**Search of films that contain phosphorus for a given electron affinity**

Goal: among 14 films that contain phosphorus, find one with an electron affinity of 4.44 eV, within 0.04 eV. Electron affinity is calculated one candidate at a time with PBE in GPAW 26.7.0. These calculations start from structures relaxed with PBEsol.

Earlier calculations supply band gap for all candidates, listed below.

```json
[
  {"candidate": "GaIn2AsP2(11-20)", "crystal structure": "P3m1", "film": "8.2 Å", "band gap (eV)": 1.228},
  {"candidate": "Al5As4P(100)", "crystal structure": "I-4", "film": "17.8 Å", "band gap (eV)": 0.419},
  {"candidate": "Ga5As2P3(110)", "crystal structure": "–", "film": "10 Å, As at the surface", "band gap (eV)": 0.856},
  {"candidate": "Ga2In2AsP2N(11-20)", "crystal structure": "–", "film": "8 Å, N at the surface", "band gap (eV)": 0.998},
  {"candidate": "BP(110)", "crystal structure": "–", "film": "10 Å, P at the surface", "band gap (eV)": 0.512},
  {"candidate": "GaInSbP(11-20)", "crystal structure": "P3m1", "film": "6.3 Å", "band gap (eV)": 0.278},
  {"candidate": "In3Sb2P(010)", "crystal structure": "Imm2", "film": "6.7 Å", "band gap (eV)": 0.306},
  {"candidate": "Al2AsP(010)", "crystal structure": "Pmc2_1", "film": "6.8 Å", "band gap (eV)": 1.407},
  {"candidate": "Al2InAsP2(100)", "crystal structure": "Imm2", "film": "8.0 Å", "band gap (eV)": 1.328},
  {"candidate": "AlGa2AsP2(010)", "crystal structure": "Cm", "film": "3.9 Å", "band gap (eV)": 1.881},
  {"candidate": "RbBa2PCl2(11-20)", "crystal structure": "P-6m2", "film": "4.5 Å", "band gap (eV)": 1.097},
  {"candidate": "AlGa4InAs2P4(010)", "crystal structure": "Cm", "film": "17.8 Å", "band gap (eV)": 0.833},
  {"candidate": "AlInP2(11-20)", "crystal structure": "P3m1", "film": "6.0 Å", "band gap (eV)": 1.168},
  {"candidate": "In3SbP2(100)", "crystal structure": "I-4m2", "film": "10.8 Å", "band gap (eV)": 0.648}
]
```

Earlier results for films that contain phosphorus show that a larger band gap mostly comes with a smaller electron affinity. This guides the choice of candidate.

Run 1, GaInSbP(11-20): 4.60 eV.

This is too high, so a crystal with a larger band gap comes next: Al5As4P(100), whose band gap is 0.419 eV. It gives 4.38 eV.

A straight line through the last two results puts the target at a band gap of about 0.381 eV. Closest remaining: In3Sb2P(010) (0.306 eV), giving 4.45 eV.

Target met. This crystal ends the search after three runs.